Finding the biaxial strain in the (001) plane that gives SnSiO4 (Cmmm) a target minimum direct gap

For SnSiO4 (Cmmm) we ask which biaxial strain in the (001) plane gives a minimum direct gap of 1.887 eV within 0.020 eV. The answer comes from a series of WC calculations carried out in FLEUR. The crystal structures were relaxed beforehand with a different method, PBEsol. The available settings are 0, +0.8, +1.6 and +2.4 %, and no others can be used for a run.

The first run, at +2.4 %, gives 1.774 eV. The first run used a setting at one end of the range, and its value came out too low. That leaves only settings on one side, so the next run uses +0.8 %, which gives 1.999 eV.

Drawing a straight line through the last two points, we expect the target at about +1.60 %. At +1.6 %, the nearest setting we can use, the result is 1.882 eV. With this, we are within the tolerance of the target, and no further runs are needed.